## Matching a set elastic constant C44: survey of crystals of space group I-4m2

Which of 9 crystals of space group I-4m2 has an elastic constant C44 of 21.32 GPa, within 3.00 GPa? Candidates are calculated one by one, using PBEsol in VASP.

The table below lists the mean nearest-neighbour distance of every candidate, as obtained in earlier calculations.

```
candidate    mean nearest-neighbour distance (Å)
Ga3In2SbAs4                                2.542
HfSiGeSnO8                                 1.762
Ga4InAs5                                   2.475
Mg2Zn2CdTe5                                2.704
WMoC                                       2.070
ZnCd2Se3                                   2.547
MgHg2SeS2                                  2.521
TiSiO4                                     1.799
Ga3SbAs2                                   2.499
```

In crystals of space group I-4m2, earlier calculations show the elastic constant C44 tending to be lower when the mean nearest-neighbour distance is larger. Candidates are chosen with this in mind.

The first calculation, for Ga4InAs5, yields 48.78 GPa. Being too high, this points towards a larger mean nearest-neighbour distance. The candidate Mg2Zn2CdTe5, with a mean nearest-neighbour distance of 2.704 Å, gives 20.42 GPa. This crystal meets the requirement, and no further candidates need checking.